# Thickness of a film with (010) faces needed to reach a target band gap for MgSiN2 (Pna2_1)

Goal: find the thickness of a film with (010) faces at which MgSiN2 (Pna2_1) has a band gap of 3.008 eV within 0.020 eV, using LDA calculations in SIESTA. Structures used here were relaxed beforehand with PBE. Sampling is restricted to 6.5, 9.7, 13 and 16.2 Å, with nothing in between.

The search begins at 6.5 Å, with a result of 2.679 eV.

A first run at the outermost setting fell short, giving a value that was too low. Settings on the opposite side are all that remain. At 13 Å, the result is 3.019 eV. The target of 3.008 eV is met within the tolerance, and the search is complete after two runs.